## Matching a set band gap for HfTiS4 (single layer) by varying the biaxial strain in its plane

This entry records a search for the biaxial strain in its plane that brings the band gap of HfTiS4 (single layer) to 0.64 eV, with a tolerance of 0.01 eV. Each run uses PBE in GPAW 26.7.0. Results can only be obtained for 0, +1, +2 and +3 %.

Starting at 0 %, the result is 0.48 eV. A value below the target from the first run, taken at an end of the range, leaves only one direction open. Next in that direction is +1 %, with a result of 0.56 eV. A linear estimate from the last two runs puts the target at roughly +2.0 %. The closest setting available is +2 %, and it gives 0.64 eV. This lies within the tolerance, so the search ends here.